## The pressure at which Ba2SrTi3O9 (Cmmm) reaches a target volume per atom

To find the pressure for which the volume per atom of Ba2SrTi3O9 (Cmmm) is 11.9 Å³ (within 0.1 Å³), I ran a series of rigid-ion Morse calculations in LAMMPS 22 Jul 2025. Only 0, 5, 10 and 20 GPa can be used as settings.

A first run at 0 GPa results in 12.6 Å³. I found the value to be too high. As pressure lowers the volume per atom, the next setting to try was 5 GPa, and it gave 12.2 Å³.

Drawing a straight line through the two most recent results puts the target at roughly 8.7 GPa. The nearest setting I can use is 10 GPa. It gives 11.9 Å³. This is within the tolerance of the target, so I stopped the search here.